**Tuning the density of ZrCo6Si3Ge3 (P-6m2) by varying the biaxial strain in the (0001) plane**

At what biaxial strain in the (0001) plane does the density of ZrCo6Si3Ge3 (P-6m2) reach 7.30 g/cm³, to within 0.01 g/cm³? We answer this with calculations using SevenNet-0 in SevenNet. Calculations can only be run at the following settings: 0, +0.8, +1.6 and +2.4 %.

At 0 %, the first calculation gives 7.46 g/cm³.

The value so far is too high. Since stretching a crystal usually lowers its density, the next setting should be +0.8 %, which gives 7.38 g/cm³.

A straight line through the last two runs reaches the target at about +1.60 %. The nearest available setting is +1.6 %, which gives 7.30 g/cm³.

This is within the tolerance, so the search stops here.

The runs discussed so far are summarised below, in the order in which they were performed.

```
strain (%)  density (g/cm³)
0                      7.46
0.8                    7.38
1.6                    7.30
```